Take SnO (P4/nmm). Which biaxial strain in the (001) plane gives it a maximum zone-centre phonon frequency without LO shift of 496.33 cm⁻¹, to within 2.00 cm⁻¹? We'll find out by running LDA in SIESTA. We can't pick any setting we like. We can run at -2.25, -1.5, -0.75 and 0 %, and only there.

At -2.25 %, the result is 511.58 cm⁻¹. That's our starting point.

Too high at the extreme setting. So we can drop that end and look only the other way. -1.5 % is next. The result is 497.15 cm⁻¹. That is within the tolerance. We stop here.